Which pressure brings the lattice parameter a of SiSn2C (R3m) to 3.4927 Å? We accept anything within 0.0050 Å. To find out, we run LDA in CP2K 2026.2. There are runs at 0, 2, 4 and 6 GPa. Those are the only settings we can use.

The first run is at 0 GPa. It gives 3.5604 Å.

The value came out too high. What we know is that pressure usually shortens the lattice parameters. So 4 GPa is the sensible next step. It gives 3.5023 Å.

Still short of the target, though moving the right way. At 6 GPa we get 3.4780 Å.

The target 3.4927 Å is between two neighbouring settings, 4 GPa and 6 GPa. Each result is outside the tolerance. The closer of the two is 4 GPa, which gives 3.5023 Å. If we connect the two results with a straight line, it reaches the target at about 4.8 GPa.